Biaxial strain in the (001) plane as a means of setting the Drude plasma energy of IrO2 (rutile)

The aim is to find the biaxial strain in the (001) plane at which IrO2 (rutile) has a Drude plasma energy of 3.78 eV, to within 0.01 eV. Calculations were carried out with PBEsol in VASP 6.6.1. Only the following settings can be computed: -2.4, -1.2, 0, +1.2 and +2.4 %.

A first calculation at +1.2 % gives a value of 3.84 eV.

As the value exceeds the target and the direction is not yet known, the next run is placed at 0 %. It gives 3.90 eV.

From a linear estimate based on the last two runs, about +2.4 % is expected to give the target. The calculation is therefore run at +2.4 % and returns 3.78 eV.

As this lies within the tolerance around the target value, 3.78 eV, the search stops here after three runs.